Which pressure gives ZrHfO4 (P-4m2) a minimum optical phonon frequency of 110.66 cm⁻¹? The tolerance is 2.00 cm⁻¹. Runs with PBEsol in VASP 6.6.1 settle this. The permitted settings are 0, 2.5, 5 and 10 GPa. Runs at other settings are not possible.

Run one is at 0 GPa. It gives 98.33 cm⁻¹. The first setting tried was the outermost one available. The value it produced was too low. Only one direction is left open. The next run uses 5 GPa and returns 121.16 cm⁻¹. A straight line through the two latest points reaches the target at roughly 2.7 GPa. The setting 2.5 GPa comes closest. The run there gives 111.92 cm⁻¹. The tolerance is met. The search is complete after three runs.

The runs are summarized below. The rows follow the sequence of calculations.

| pressure (GPa) | min. optical phonon at Γ (cm⁻¹) |
|---|---|
| 0 | 98.33 |
| 5 | 121.16 |
| 2.5 | 111.92 |